Using PET-OMat-S in UPET, runs on Ba3MgNb2O9 (P-3m1) are made at several values of pressure until the lattice parameter a comes to 5.80 Å, within 0.01 Å. No settings other than 0, 2.5, 5, 7.5 and 10 GPa could be computed in this series.

At 0 GPa, the result was 5.86 Å. Since the value so far is too high and pressure usually shortens the lattice parameters, the search continued with 2.5 GPa. This run gave 5.83 Å. The last two results, joined by a straight line, indicate roughly 5.0 GPa. At 5 GPa, the closest setting, the result was 5.79 Å. The target is thus met within the tolerance, and the search concludes.

For reference, all runs are collected in the following table in chronological order.

```
pressure (GPa)	a (Å)
0	5.86
2.5	5.83
5	5.79
```